### The maximum zone-centre phonon frequency without LO shift of crystals that contain scandium: looking for a match

Here, 11 crystals that contain scandium are candidates for a maximum zone-centre phonon frequency without LO shift of 770 cm⁻¹, with a tolerance of 20 cm⁻¹. Their maximum zone-centre phonon frequencies without LO shift are calculated singly with PBE, run in the unnamed code, until one fits. For each candidate, the mean nearest-neighbour distance is already known from previous calculations:

\begin{tabular}{lrr}
\hline
candidate & structure & mean nearest-neighbour distance (Å) \\
\hline
YSc4AlN6 & C2/m & 2.22 \\
Sc2Co3Ru3C2 & P-4m2 & 2.12 \\
LaScSi2O7 & C2 & 1.75 \\
LaSc2GaO6 & R3 & 2.07 \\
ScNbB2 & Pmn2\_1 & 2.15 \\
Sc3Ga2N5 & C2/m & 2.13 \\
ScTl3C3 & P6\_3/mmc & 2.37 \\
YScGe & I4/mmm & 2.95 \\
LuScSi2O7 & C2 & 1.74 \\
ScAl2InO6 & P2\_1/c & 1.85 \\
ScAlO3 & R-3c & 1.93 \\
\hline
\end{tabular}

Previous results for crystals that contain scandium reveal that the mean nearest-neighbour distance and the maximum zone-centre phonon frequency without LO shift tend to move in opposite directions, those with a larger mean nearest-neighbour distance mostly having a lower maximum zone-centre phonon frequency without LO shift. This helps to narrow the search.

Beginning with ScNbB2, the maximum zone-centre phonon frequency without LO shift is found to be 685 cm⁻¹. Too low, then. Moving to a smaller mean nearest-neighbour distance leads to LaSc2GaO6 (2.07 Å), for which the calculation returns 637 cm⁻¹. Here the rule of thumb fails: LaSc2GaO6 moves the result away from the target, showing that the mean nearest-neighbour distance does not tell the whole story. The search carries on. Since the value is too low, the next candidate should have a smaller mean nearest-neighbour distance. ScAl2InO6, with 1.85 Å, gives 769 cm⁻¹. This crystal is therefore the one sought, and the search ends here.